Among 10 crystals that contain selenium, I searched for one whose effective electron mass is 0.195 mₑ to within 0.010 mₑ. Each candidate was calculated separately with PBE in ABINIT 10.8.3.

For each candidate, the band gap from earlier calculations is as follows.

```
candidate      structure  band gap (eV)
Li4SeS              R-3m            3.0
KInSe2             I-42d            1.4
ZnCd3Se4              Cm            0.6
Cd3PbTe2Se2           Pm            1.0
NaBiSeS              R3m            1.3
BeSe         zinc blende            2.7
MgZn5Cd2Se8         P3m1            0.9
Li2Al2SeS3            Pm            1.6
Li3PSe2S2           Fmm2            1.8
BeCdSeS             P3m1            1.0
```

I guide the choice by a trend seen in earlier results for crystals that contain selenium: those with a larger band gap mostly have a larger effective electron mass.

I began with BeCdSeS, whose effective electron mass I calculated as 0.157 mₑ. To bring the value up, I picked NaBiSeS, with a larger band gap (1.3 eV), and got 0.200 mₑ. This is the crystal the search was meant to find, and no further candidates need checking.